KNaFeF4 (I4mm): adjusting the pressure to reach a set change in volume per atom

Using the unnamed code and PBEsol, we search for the pressure at which KNaFeF4 (I4mm) reaches a change in volume per atom of -11.15 % within 0.70 %. Calculations are available only at the following settings: 3, 6, 9 and 12 GPa.

To start, we try 3 GPa, which gives -5.34 %. Here the first result is too high, and it came from an extreme setting. That leaves settings on one side only. Taking 9 GPa next, we obtain -12.79 %. The target lies between the results at 3 GPa and 9 GPa, so we try 6 GPa, which lies between them. It gives -9.42 %. The settings 6 GPa and 9 GPa are neighbours, and the target of -11.15 % lies between their results, yet neither result is close enough. The nearer one is 9 GPa, with -12.79 %. A straight line between the two results reaches the target at about 7.5 GPa.